**Share of Li replaced by Na and the lattice parameter a of LiGe2N3 (Cmc2_1)**

At which share of Li replaced by Na does LiGe2N3 (Cmc2_1) reach a lattice parameter a of 9.914 Å, to within 0.030 Å? This is settled by PBE calculations run in CP2K 2026.2. We can run at 0, 25, 50 and 100 %, with nothing in between.

At 0 %, the first calculation returns 9.634 Å. Undershoot on run one, taken at the limit of the settings. Moving inward to 25 %, the value is 9.749 Å. From the last two runs, a linear estimate gives roughly 61 %. The closest setting that can be run is 50 %, and it yields 9.831 Å. Right direction, too short a step. Moving on to 100 % gives 9.972 Å. Closing this search with no hit. Best result is 9.972 Å from 100 %. The target, 9.914 Å, falls between the results for the adjacent settings 50 % and 100 %, and a straight line between them would reach it near 79 %.